# Crystals that contain scandium: a search by elastic constant C12

Task: among 12 crystals that contain scandium, find one with an elastic constant C12 of 59.00 GPa, within 4.00 GPa. Each candidate is calculated in turn with MACE-MPA-0 in MACE. Each candidate has a known mean nearest-neighbour distance from earlier calculations. See the table.

| candidate | structure | mean nearest-neighbour distance (Å) |
|---|---|---|
| ScSb | rock salt | 2.946 |
| Y3ScB8 | P6/mmm | 2.116 |
| ScAsO4 | I4_1/a | 1.811 |
| Ba2ScTaO6 | P4/mmm | 2.194 |
| Sc2SnPbO6 | R-3 | 2.118 |
| Y3ScNi4Sb4 | P-43m | 2.709 |
| Sc2Ga3In3O12 | R3 | 2.025 |
| Sc2TiAlO6 | R32 | 1.870 |
| La2ScAlO6 | R-3 | 2.043 |
| ScTaO4 | I-4m2 | 2.006 |
| ScAl2GaO6 | P-3m1 | 1.921 |
| Lu2ScAlO6 | R3 | 2.023 |

For crystals that contain scandium, those with a larger mean nearest-neighbour distance mostly have a lower elastic constant C12. This guides the choice.

1. We begin with ScTaO4 and get 103.94 GPa.
2. This is too high, so we need a larger mean nearest-neighbour distance. Ba2ScTaO6 has 2.194 Å. Its result is 90.58 GPa.
3. Draw a straight line through the last two results. It meets the target at a mean nearest-neighbour distance of about 2.638 Å. So we try Y3ScNi4Sb4, whose mean nearest-neighbour distance is 2.709 Å. It gives 55.70 GPa.

This crystal matches the target. The search ends.